Exercise: matching a substitution energy within a set of chlorine-doped crystals

Using the unnamed code and r2SCAN+rVV10, the substitution energy of 17 chlorine-doped crystals is calculated candidate by candidate until one reaches 3.85 eV within 0.20 eV.

From earlier calculations we already have the distance to the site's neighbours for every candidate:

| candidate | crystal structure | defect | mean distance to neighbours (Å) |
|---|---|---|---|
| HfCu2Se3 | C2/m | Cl-doped, cell of 24 atoms | 2.8540 |
| CaF2 | fluorite | Cl-doped, cell of 48 atoms | 2.5913 |
| TaWO4 | P-42_1m | Cl-doped, cell of 24 atoms | 2.4051 |
| GeNi2O4 | spinel | Cl-doped, cell of 56 atoms | 2.2777 |
| Pt2Sn3S10 | C2/m | Cl-doped, cell of 45 atoms | 2.7408 |
| La5Sn3O | I4/mcm | Cl-doped, cell of 36 atoms | 2.7400 |
| Mo4Te5S3 | Cm | Cl-doped, cell of 24 atoms | 2.5273 |
| TaWMo2S8 | Pmm2 | Cl-doped, cell of 24 atoms | 2.4880 |
| ZnHgS2 | P3m1 | Cl-doped, cell of 36 atoms | 2.7739 |
| Si | Cmcm | Cl-doped, cell of 60 atoms | 2.8977 |
| ZnAlNO | Pmc2_1 | Cl-doped, cell of 32 atoms | 2.3122 |
| Sr2RuO4 | I4/mmm | Cl-doped, cell of 35 atoms | 2.4201 |
| Sn2SeS | Pmn2_1 | Cl-doped, cell of 32 atoms | 2.9084 |
| Li3AsO4 | Pmn2_1 | Cl-doped, cell of 32 atoms | 2.3164 |
| W3MoTe4Se4 | Pm | Cl-doped, cell of 24 atoms | 2.6490 |
| BaSrTi2O6 | R3m | Cl-doped, cell of 30 atoms | 2.4408 |
| Cd4Te3S | Pmm2 | Cl-doped, cell of 32 atoms | 2.8228 |

Earlier results for chlorine-doped crystals show that those with a larger distance to the site's neighbours mostly have a lower substitution energy. This guides the choice of the next candidate. We begin with Cl-doped Mo4Te5S3 and obtain 0.85 eV. Too low, then. Next is Cl-doped GeNi2O4, whose distance to the site's neighbours of 2.2777 Å is smaller, and it yields 3.87 eV. This is the crystal we were looking for, so the search ends.